I am searching 8 crystals of space group R3m that contain nitrogen for an effective hole mass of 0.583 mₑ, within 0.006 mₑ, calculating one candidate at a time with LDA in CP2K. I collected the band gap of the candidates from earlier calculations:

\begin{tabular}{lr}
\hline
candidate & band gap (eV) \\
\hline
MgGeN2 & 0.39 \\
Sc3GaInN5 & 1.02 \\
MgZnBrN & 1.18 \\
ScAl2In2N5 & 1.26 \\
Sc2Al2GaN5 & 2.68 \\
Sc3AlInN5 & 0.77 \\
GaBN2 & 2.84 \\
BAsN2 & 1.25 \\
\hline
\end{tabular}

Previous results for crystals of space group R3m that contain nitrogen link a larger band gap with a larger effective hole mass in most cases, and I choose the next candidate with that in mind. Starting with GaBN2, I get an effective hole mass of 0.596 mₑ. Above target. Next candidate: Sc2Al2GaN5, band gap 2.68 eV, which is smaller. It gives 0.739 mₑ. Sc2Al2GaN5 went the wrong way, contrary to the rule of thumb. Clearly the band gap is not the only factor. To bring the value down I chose ScAl2In2N5, whose band gap of 1.26 eV is smaller. Its result is 0.676 mₑ. The result is above the target, so I picked Sc3GaInN5, with a smaller band gap of 1.02 eV. Result: 0.587 mₑ. That matches 0.583 mₑ within tolerance, so I have my crystal.